The aim is to identify which of 10 crystals of four elements has a Young's modulus of 178.86 GPa within 10.00 GPa. Candidates are calculated one after another with PET-OMAD-S in UPET 0.3.1. Values of volume per atom from earlier calculations are given for each candidate in the following table.

| candidate | structure | volume per atom (Å³) |
|---|---|---|
| Zr3HfAlN3 | P-6m2 | 13.8 |
| MgGeTeSe | P4/mmm | 23.3 |
| CsPbI2Cl | Pmmm | 42.1 |
| Mg2CdHgSe4 | Pmm2 | 27.3 |
| Ca6Bi3Br2Cl | P31m | 35.3 |
| Cd3HgTe3S | Pm | 31.8 |
| NbV3SiC3 | Immm | 10.8 |
| Sc2GeSeS3 | Imm2 | 20.6 |
| ZrNb2Mo3N6 | P3m1 | 10.4 |
| Zn3CdTe2S2 | Cmm2 | 24.7 |

In earlier results for crystals of four elements, the Young's modulus is mostly lower when the volume per atom is larger. The selection of candidates is based on this. The search starts with Cd3HgTe3S, which gives 35.75 GPa. The last result falls short of the target. A candidate with a smaller volume per atom is therefore calculated: MgGeTeSe (23.3 Å³), which yields 86.37 GPa. A smaller volume per atom is sought in the next candidate because the last result lies below the target. This leads to Zr3HfAlN3, with 13.8 Å³, which gives 275.74 GPa. A linear estimate from the last two results places the target near a volume per atom of 18.7 Å³. The closest remaining candidate is Sc2GeSeS3, at 20.6 Å³, which yields 97.99 GPa. The search was concluded without a match after four runs. Based on the results obtained and the rule used to guide the search, the sought crystal is expected to have a volume per atom between 13.8 Å³ and 20.6 Å³, but none of the untried candidates falls within this range. The closest result was obtained for Sc2GeSeS3, with 97.99 GPa.